Among 15 crystals that contain lutetium, one with a volume per atom of 25.82 Å³ within 0.60 Å³ is sought. The calculations use PBEsol in VASP 6.6.1, one candidate at a time. Each candidate comes with a known mean atomic mass, listed here.

| candidate | structure | mean atomic mass (u) |
|---|---|---|
| Lu2ZnO4 | I4/mmm | 68.5 |
| Li2Lu | cubic Laves | 62.9 |
| LuYGe2O7 | C2 | 47.4 |
| LuH3O3 | P6_3 | 32.3 |
| Lu3InN4 | P4/mmm | 87.0 |
| LuPb2AsSe6 | P4/mmm | 113.8 |
| Lu2ZnS4 | spinel | 77.7 |
| LuHgSn | half-Heusler | 164.8 |
| Lu3NbO7 | Cmcm | 66.3 |
| LuScTaNbO8 | P2 | 51.8 |
| LuAl2GaO6 | R3 | 39.5 |
| LuY3Ni4Sb4 | P-43m | 97.0 |
| LuScSi2O7 | C2/c | 35.3 |
| LuTi5 | P6/mmm | 69.1 |
| LuMgIn3Tl3 | P-4m2 | 144.6 |

In earlier results for crystals that contain lutetium, mean atomic mass and volume per atom mostly rise together: a higher mean atomic mass goes with a larger volume per atom. This guides the choice.

The search begins with Lu3NbO7, which gives 12.36 Å³.

Too low. Next is LuMgIn3Tl3, whose mean atomic mass of 144.6 u is higher, with a result of 24.65 Å³.

Next, LuHgSn is chosen, since its mean atomic mass of 164.8 u lies nearest to the 152.1 u given by a straight line through the last two results. It gives 25.98 Å³.

Being within the tolerance, this crystal concludes the search.